Calculations with PBE+D3(BJ) in GPAW 26.7.0 were used to determine the pressure at which the mean nearest-neighbour distance of MoS2 (P6_3/mmc) reaches 2.376 Å, within 0.001 Å. No settings other than 0, 2, 4 and 8 GPa were considered in the calculations.

The value obtained in the first run, at 2 GPa, is 2.392 Å.

The next run used 8 GPa, which gave 2.375 Å. This setting was chosen on the side indicated by physics, since pressure usually brings the atoms closer together and the preceding value was too high.

The deviation from the target is within the tolerance. The search was therefore closed.